At which strain along [001] under uniaxial stress does the band gap of NbAlO4 (Cmmm) reach 1.546 eV, within 0.007 eV? LDA calculations in ABINIT answer this. The entries for this crystal cover 0, +1, +2 and +3 % and no other settings.

Starting at 0 %, the run gives 1.402 eV. A value below the target at the end of the range leaves only one direction open. The run with +1 % comes next and gives 1.455 eV. Drawing a straight line through the last two runs puts the target near +2.7 %. The closest available setting is +3 %, which gives 1.548 eV. This value is close enough to 1.546 eV, so no further runs are needed. Total: three runs.